We want to find the pressure that brings the band gap of GaInP2 (R3m) to 1.528 eV, within 0.006 eV. The band gap is calculated with HSE06@PBE, using GPAW. Before these calculations, the structures were relaxed with PBEsol. Runs are possible at 0, 0.5, 1 and 1.5 GPa and at no other setting.

At 0 GPa, the first calculation gives 1.454 eV. The starting setting sat at the edge of what is available, and the value it produced is too low. That leaves only settings on one side. Running 0.5 GPa next gives 1.491 eV. A linear estimate from the last two runs puts the target at about 1.00 GPa. We run the nearest available setting, 1 GPa, and get 1.528 eV. This is within the tolerance, so the search ends here after three runs.